### Finding a target minimum direct gap within films with (110) faces

The search covers 8 films with (110) faces. Goal: a minimum direct gap of 2.08 eV, within 0.07 eV. Each candidate is run separately with RPBE in SIESTA. Earlier calculations give the mean nearest-neighbour distance of each candidate:

```
candidate	crystal structure	film	mean nearest-neighbour distance (Å)
SiGeO4(110)	I4_1md	8.6 Å	1.795
AlN(110)	zinc blende	7.7 Å	1.863
LuN(110)	rock salt	10.1 Å	2.257
KNaAu2(110)	P4/mmm	5.3 Å	3.146
ZrSiO4(110)	I4_1/amd	9.4 Å	1.743
TiO2(110)	rutile	13.1 Å	1.882
Sn4PbTe5(110)	I4/mmm	12.9 Å	3.065
BSb(110)	zinc blende	3.7 Å	2.232
```

The choice rests on earlier results for films with (110) faces. There, the minimum direct gap is mostly smaller where the mean nearest-neighbour distance is larger.

LuN(110) comes first, with a minimum direct gap of 0.81 eV. To bring the value up, the next candidate has a smaller mean nearest-neighbour distance: ZrSiO4(110) (1.743 Å). It returns 4.21 eV. Joining the last two results by a straight line points to a mean nearest-neighbour distance of roughly 2.065 Å. BSb(110) lies nearest with 2.232 Å and yields 1.72 eV. The last result is below the target, so the search moves to a smaller mean nearest-neighbour distance. TiO2(110), with 1.882 Å, gives 2.06 eV. That matches 2.08 eV within the tolerance, so this is the crystal.